Uniaxial strain along z required for a given shortest interatomic distance of Cu (fcc)

For Cu (fcc), the uniaxial strain along z is varied until the shortest interatomic distance equals 2.517 Å within 0.002 Å. Each run uses r2SCAN in the unnamed plane-wave code. Runs are possible only at the following settings: -3, -2.5, -2, -1.5, -1, -0.5 and 0 %.

The search starts at 0 %, which gives 2.529 Å. -1.5 % is chosen next because the value so far is too high and stretching a crystal usually moves its atoms apart. It gives 2.510 Å. By a linear estimate through the last two points, the target lies at about -0.95 %. The next run uses -1 % and yields 2.517 Å. With this result inside the tolerance of the target, the search is complete.